We want to find the strain along [110] under uniaxial stress at which RuO2 (rutile) has a mean nearest-neighbour distance of 1.938 Å, within 0.001 Å. The runs are done with PBEsol in Quantum ESPRESSO 7.5. Keep in mind that calculations are available only at -0.5, 0, +0.5 and +1 %, so the answer has to be one of these settings.

We start at -0.5 % and obtain 1.931 Å. So far the result is too low. Recall that stretching a crystal usually moves its atoms apart. Following that, we try +0.5 % next and obtain 1.938 Å. This meets the target of 1.938 Å within the tolerance, so no further runs are needed.